The task is to pick, from 10 tungsten vacancies in crystals that contain nitrogen, one with a defect formation energy of −1.2 eV, allowing 0.1 eV either way. The defect formation energy of each candidate is calculated with PBE in the unnamed plane-wave code, one at a time.

Before starting, it helps to look at the outward shift of the neighbours of the candidates, which earlier calculations have already provided.

| candidate | crystal structure | defect | mean outward shift of neighbours (Å) |
|---|---|---|---|
| W2MoN3 | P3m1 | W vacancy (site 1 of 4), cell of 47 atoms | 0.011 |
| W6MoN7 | Cm | W vacancy (site 3 of 6), cell of 41 atoms | 0.030 |
| TaW2Mo2N5 | P3m1 | W vacancy (site 1 of 2), cell of 39 atoms | 0.037 |
| VW2N3 | Amm2 | W vacancy (site 1 of 2), cell of 29 atoms | 0.067 |
| HfW5N6 | P-31m | W vacancy (site 3 of 3), cell of 35 atoms | 0.033 |
| RuWN2 | P3m1 | W vacancy (site 1 of 2), cell of 31 atoms | 0.005 |
| Hf2Nb3WN6 | P3m1 | W vacancy, cell of 47 atoms | 0.089 |
| WMo3N4 | P-3m1 | W vacancy, cell of 31 atoms | 0.003 |
| WMoN2 | P6_3/mmc | W vacancy, +0.75% biaxial strain in the (0001) plane, cell of 31 atoms | 0.001 |
| WN | WC type | W vacancy, cell of 35 atoms | 0.050 |

Our choice was guided by earlier results for tungsten vacancies in crystals that contain nitrogen, which show that those with a larger outward shift of the neighbours mostly have a lower defect formation energy.

The first candidate is the W vacancy in WN, and its defect formation energy comes out as −3.1 eV. That is too low. The next candidate should have a smaller outward shift of the neighbours, so we choose the W vacancy in RuWN2, with 0.005 Å, and obtain −0.5 eV. A linear estimate from the last two results points to an outward shift of the neighbours of roughly 0.017 Å. Among the crystals not yet calculated, the W vacancy in W2MoN3 is nearest at 0.011 Å, and we obtain 1.2 eV. With the W vacancy in W2MoN3, the value went the wrong way, contrary to what the rule of thumb suggests. Evidently the outward shift of the neighbours alone does not decide the outcome. We carry on. Since we are above the target, we look for a larger outward shift of the neighbours. For the W vacancy in TaW2Mo2N5 it is 0.037 Å, and the result is −1.7 eV. A straight line through the last two results puts the target at an outward shift of the neighbours of about 0.033 Å. Of the candidates left, the W vacancy in HfW5N6 comes nearest, with 0.033 Å, and it gives −1.2 eV. So this is the crystal that was sought, and the search ends at this point.